Task: find which of 10 crystals of four elements has a shear modulus of 153 GPa within 4 GPa, calculating the shear modulus with PET-OMat-S in UPET 0.3.1 for one candidate at a time. The table lists the volume per atom of every candidate, as known from earlier calculations.

| candidate | structure | volume per atom (Å³) |
|---|---|---|
| Cu3AgAs4S4 | Pm | 20.71 |
| MgGePb2N4 | Aem2 | 15.72 |
| EuGa2Se2S2 | Pm | 25.44 |
| YAl10InN12 | P-1 | 9.42 |
| BaHfAl2O6 | P4/mmm | 10.71 |
| V2MoSnO8 | Immm | 11.29 |
| HfCoNiSi2 | F222 | 13.44 |
| Ni3Pd3Si2Ge | P-6 | 13.06 |
| Rb4PdPtC4 | P-3m1 | 27.24 |
| AlRhRuW | P4mm | 14.26 |

In earlier results for crystals of four elements, volumes per atom and shear moduli mostly move in opposite directions, a larger volume per atom going with a lower shear modulus. This guides the choice.

1. First: HfCoNiSi2, giving 78 GPa.
2. Too low. Next is BaHfAl2O6, whose volume per atom is smaller (10.71 Å³). Result: 114 GPa.
3. The result is too low. YAl10InN12, with the smaller volume per atom of 9.42 Å³, follows and gives 152 GPa.

The result meets 153 GPa within the tolerance, and this crystal is the one looked for.